## Adjustment of pressure toward a set mean nearest-neighbour distance for LuYN2 (P-3m1)

The mean nearest-neighbour distance of LuYN2 (P-3m1) was to be brought to 2.3701 Å, within 0.0030 Å, by choosing the pressure. Each run used PBEsol in GPAW. Runs were possible only at 0, 4, 8, 12 and 16 GPa.

The search started at 8 GPa, which gave 2.3519 Å.

The value so far was too low. Since pressure usually brings the atoms closer together, the next run used 0 GPa, which gave 2.3855 Å.

The last two results, joined by a straight line, pointed to about 3.7 GPa. The nearest setting was 4 GPa, which gave 2.3680 Å.

This was close enough to 2.3701 Å to end the search. In total it took three runs.

The runs were carried out in the following order.

| pressure (GPa) | mean nearest-neighbour distance (Å) |
|---|---|
| 8 | 2.3519 |
| 0 | 2.3855 |
| 4 | 2.3680 |